This entry searches 16 crystals of space group P3m1 for one whose band gap is 1.30 eV to within 0.10 eV. Candidates are calculated one after another with HSE06@PBE, using GPAW 26.7.0. Structural relaxation was done separately, with PBEsol, prior to the calculations reported here. The candidates are listed below together with their known mean atomic mass.

\begin{tabular}{lr}
\hline
candidate & mean atomic mass (u) \\
\hline
B8P7N & 19.8 \\
Mg4GeSnO8 & 29.8 \\
Zn3Hg3SeS5 & 86.4 \\
Zn6Cd2Se3S5 & 63.4 \\
HfHgCO & 101.8 \\
HgPb2S3 & 118.5 \\
MgZn2S3 & 41.9 \\
Si3SnC4 & 31.4 \\
ZnBeTe2 & 82.4 \\
Mg2AsI & 62.6 \\
SiGeSn2O8 & 38.8 \\
Zn3Te2S & 80.6 \\
NaYSO & 40.0 \\
Zn2Cd4Te3Se3 & 100.0 \\
Mg2Zn3Cd3O8 & 44.4 \\
Al2SbAs & 62.7 \\
\hline
\end{tabular}

Earlier results for crystals of space group P3m1 point to a tendency for the band gap to be smaller when the mean atomic mass is higher, and the search makes use of this.

The calculation for HgPb2S3, the first candidate, yields a band gap of 1.01 eV. Since the result lies below the target, the next candidate should have a lower mean atomic mass. The crystal HfHgCO, with 101.8 u, gives 0.96 eV. The rule of thumb fails for HfHgCO, whose result lies further from the target than before. Evidently the mean atomic mass is not the only factor, and the search proceeds. As the result is too low, the search moves to a lower mean atomic mass and takes Zn2Cd4Te3Se3 (100.0 u), which comes out at 0.89 eV. The result for Zn2Cd4Te3Se3 moved away from the target, against the rule of thumb, so the mean atomic mass is clearly not all that counts. The search continues nonetheless. Since the result lies below the target, the next candidate should have a lower mean atomic mass. The crystal Zn3Hg3SeS5, with 86.4 u, gives 1.35 eV. The crystal Zn3Hg3SeS5 meets the target with 1.35 eV, after four runs.